Worked example: which of the crystals that contain cadmium has the wanted elastic constant C13

Problem: which of 14 crystals that contain cadmium has an elastic constant C13 of 91.67 GPa, within 3.00 GPa? We calculate the elastic constant C13 one candidate at a time, with SevenNet-0 in SevenNet. Before starting, we collect the mean nearest-neighbour distance of each candidate. These results come from earlier calculations and appear in the table below.

| candidate | structure | mean nearest-neighbour distance (Å) |
|---|---|---|
| HgCdSe2 | P3m1 | 2.70 |
| Ti2MnCdO6 | R3 | 1.95 |
| MgCdTe2 | P-4m2 | 2.83 |
| CaLi4CdGe2 | R-3m | 2.72 |
| Mg4ZnCdO6 | P-3m1 | 2.15 |
| In2Cd3O6 | R3m | 2.19 |
| Na2CdFeAs2 | P-4m2 | 2.79 |
| Li6Tl5Cd | P3m1 | 2.97 |
| Mg2Zn5CdO8 | R3m | 2.01 |
| Cd6TeSeS4 | P3m1 | 2.61 |
| Cd2SnSe3 | P-3m1 | 2.90 |
| Mg2Cd2TeSe3 | P3m1 | 2.65 |
| CdPtF6 | R-3m | 2.02 |
| Cd2SeS | R-3m | 2.80 |

Earlier results give us a guide for crystals that contain cadmium. In them, the mean nearest-neighbour distance and the elastic constant C13 mostly move in opposite directions. So a larger mean nearest-neighbour distance points to a lower elastic constant C13.

We start with Cd2SnSe3. The calculation gives 43.90 GPa. The last result lies below the target. We pick Mg4ZnCdO6, since its mean nearest-neighbour distance of 2.15 Å is smaller. Its result is 92.74 GPa. The value matches the target within the tolerance. This crystal is the one sought, found after two runs.